This entry searches 8 crystals that contain phosphorus for one with a band gap of 5.396 eV, within 0.200 eV. Candidates are calculated one by one with vdW-DF-cx in VASP 6.6.1. Geometries were not relaxed here. They were taken from a relaxation with r2SCAN.

The mean atomic mass of each candidate is already known:

| candidate | structure | mean atomic mass (u) |
|---|---|---|
| GaPO4 | I-4 | 27.4 |
| Be2SiGeAs3P | P1 | 46.8 |
| Y4AsPSe3 | P-6m2 | 77.6 |
| Lu4AsPSe3 | P-6m2 | 115.9 |
| Nb4As3P | Cm | 78.4 |
| Ta2Nb4AsP5 | Cm | 80.3 |
| InP | wurtzite | 72.9 |
| BPO4 | I-4 | 17.6 |

For crystals that contain phosphorus, earlier results indicate that the band gap is mostly smaller where the mean atomic mass is higher. The search uses this to decide which candidate to try.

The search starts with Nb4As3P. The result is 0.000 eV. Too low, so the search moves to a lower mean atomic mass. BPO4 has 17.6 u and gives 7.644 eV. The last two results, joined by a straight line, point to a mean atomic mass of about 35.5 u. GaPO4, at 27.4 u, is the closest left. It gives 4.948 eV. Status: no match. Expected mean atomic mass range: 17.6 u to 27.4 u, from the results so far and the search rule. Untried candidates in this range: none. Closest result: GaPO4, with 4.948 eV.